**Choosing the biaxial strain in the (001) plane for a set density in Al4N3F3 (C2)**

This search looks for the biaxial strain in the (001) plane that gives Al4N3F3 (C2) a density of 3.49 g/cm³ ± 0.01 g/cm³. The runs are made with PET-OMAD-S+D3(BJ) in UPET. The available settings are limited to -2, -1, 0, +1 and +2 %.

The first run, at 0 %, gives 3.60 g/cm³. So far the value is too high. It is known that stretching a crystal usually lowers its density. This points to +1 % as the next setting. The result is 3.55 g/cm³. The linear estimate from the last two runs is about +2.2 %. The next run uses the nearest available setting, +2 %, and gives 3.50 g/cm³. The result is close enough to the target. No further runs are needed.

The table lists each run described above, in order.

```
strain (%)	density (g/cm³)
0	3.60
1	3.55
2	3.50
```